The aim here is to find the strain along [11-20] under uniaxial stress at which Si5Sn7 (P3m1) attains a transverse strain of 0.37 %, to within 0.07 %. The answer comes from calculations with PBEsol, run in VASP. Calculations are available only at the following settings: -2.4, -1.2, +1.2 and +2.4 %.

At -2.4 %, the starting point, the calculation returns 0.69 %. It is well established that a crystal that is stretched in one direction usually shrinks across it. As the current result was too high, the setting -1.2 % was the sensible next choice, and it returned 0.37 %. With this result inside the tolerance, the search is complete after two runs.